Biaxial strain in its plane needed to reach a target mean nearest-neighbour distance for Pt3Te2SeS3 (single layer)

At which biaxial strain in its plane does the mean nearest-neighbour distance of Pt3Te2SeS3 (single layer) reach 2.5013 Å, within 0.0020 Å? Calculations with PBE in GPAW 26.7.0 answer this. Sampling is restricted to -1, 0, +1 and +2 %, with nothing in between.

At 0 %, the first run gives 2.5050 Å. So far the result is too high. Because stretching a crystal usually moves its atoms apart, the search turns to -1 %. The run there gives 2.4971 Å. Neither -1 % nor 0 % hits the target of 2.5013 Å within the tolerance, although the two neighbouring settings bracket it. With 2.5050 Å, 0 % comes closest. On a straight line between their results, the target falls at about -0.5 %.